The task is to find the biaxial strain in the (001) plane at which Sr2HfTiO6 (Amm2) has a volume per atom of 12.80 Å³, to within 0.02 Å³. Calculations with PBEsol, performed in VASP, provide the answer. Only the settings -2.4, -1.6, -0.8 and 0 % can be used in the calculations.

Starting at 0 %, the value comes out as 12.94 Å³. Because the current value is too high and stretching a crystal usually gives it more volume, the setting is moved accordingly. The run at −1.6 % gives 12.69 Å³.

A straight line through the last two runs reaches the target at about −0.90 %. The nearest available setting is −0.8 %, which gives 12.81 Å³. This agrees with the target of 12.80 Å³ within the tolerance, which concludes the search after three runs.